## Finding the biaxial strain in the (001) plane at which Ge3SnSe2S2 (Pm) has the wanted effective hole mass

For Ge3SnSe2S2 (Pm), the task is to tune the biaxial strain in the (001) plane until the effective hole mass is 0.34 mₑ, within 0.02 mₑ. Each setting is calculated with PW91 in PySCF. We did not relax the structures with the same method. They had been relaxed with rev-vdW-DF2 before these calculations. The available settings are -1.5, 0, +1.5 and +3 %, and any answer must come from this list.

At 0 %, the starting point, the result is 0.39 mₑ. This is too high. A single run says nothing about which way the value moves, so we tried +3 % as well and got 0.65 mₑ. The direction was wrong. On the other side, at −1.5 %, the result is 0.35 mₑ. That meets the target of 0.34 mₑ within the tolerance, which ends the search after three runs.

Here is the full list of runs described in this section, in the order in which they were carried out.

| strain (%) | hole mass (mₑ) |
|---|---|
| 0 | 0.39 |
| 3 | 0.65 |
| −1.5 | 0.35 |